## Which of the crystals that contain calcium has the maximum zone-centre phonon frequency without LO shift I was after

I wanted to find, among 9 crystals that contain calcium, one with a maximum zone-centre phonon frequency without LO shift of 474.9 cm⁻¹ give or take 20.0 cm⁻¹. Each candidate was calculated in turn with MACE-MPA-0 in MACE 0.3.16.

Here is the volume per atom for each candidate, taken from earlier calculations:

```
candidate            volume per atom (Å³)
CaLi2Si2O6 (R-3)                     13.8
CaZr2PbO6 (Cmmm)                     14.2
Ca2Cd2SO3 (P4/mmm)                   16.3
CaLa2ZrO6 (P2_1/c)                   14.9
CaPd2 (cubic Laves)                  19.4
CaTiTeO2 (P3m1)                      16.6
CaHf2PbO6 (Amm2)                     13.9
BaCa2Sn3O9 (P4/mmm)                  13.8
CaReBiSb (I4/mmm)                    25.0
```

Among crystals that contain calcium, a larger volume per atom has mostly gone with a lower maximum zone-centre phonon frequency without LO shift in earlier results. I relied on that when picking candidates. The first run, on BaCa2Sn3O9, gives 767.3 cm⁻¹. This is too high, so a crystal with a larger volume per atom is next: Ca2Cd2SO3, with 16.3 Å³. It gives 471.3 cm⁻¹. That matches 474.9 cm⁻¹, so this is the crystal I was after, found in two runs.